**Which of the crystals of four elements has the wanted minimum direct gap**

Which of 10 crystals of four elements has a minimum direct gap of 3.61 eV, to within 0.20 eV? I answer it with HSE06@PBE in GPAW, one candidate after another. Before these calculations, LDA serves to relax the crystal structures.

The mean atomic mass is known for all candidates, as listed below.

| candidate | structure | mean atomic mass (u) |
|---|---|---|
| Li2NbBiO6 | R-3 | 41.18 |
| Mg3Cd4HgSe8 | Pm | 84.68 |
| ZnCd2Te2S | Imm2 | 96.24 |
| SiGeN2O | Cc | 28.95 |
| MgZn2CdO4 | P3m1 | 41.43 |
| Ba4ZrSnO8 | C2/m | 63.37 |
| ZnCdTeSe | Pmm2 | 96.09 |
| K5AuSbP | P6_3mc | 68.15 |
| Mg2SiSnN4 | I-4 | 31.43 |
| In2BAsP2 | Imm2 | 62.89 |

Earlier results for crystals of four elements show that those with a higher mean atomic mass mostly have a smaller minimum direct gap, and I use that to guide the choice.

First comes MgZn2CdO4. Its minimum direct gap is 2.04 eV. Too low, so I move to a lower mean atomic mass. SiGeN2O has 28.95 u and comes out at 5.54 eV. A straight line through the last two results puts the target at a mean atomic mass of about 35.83 u. Of the crystals left, Mg2SiSnN4 comes nearest (31.43 u), and it gives 3.83 eV. Too high, so I move to a higher mean atomic mass. Li2NbBiO6 has 41.18 u and comes out at 3.48 eV. This meets the target 3.61 eV within the tolerance, and the search ends with this crystal.